# In search of the right pressure: the density of TiAl (P4/mmm)

Using PBEsol in VASP 6.6.1, I looked for the pressure at which the density of TiAl (P4/mmm) equals 4.04 g/cm³ to within 0.01 g/cm³. The settings available to me were limited to 0, 3, 6 and 9 GPa.

At 0 GPa, the result is 3.94 g/cm³. So far the value was too low. It is well established that pressure raises the density, so the next setting to try was 6 GPa, and it gave 4.13 g/cm³. Drawing a straight line through the last two results, I expect the target near 3.2 GPa. I ran the closest available setting, 3 GPa, and got 4.04 g/cm³. That result lies within the tolerance, so three runs were all it took.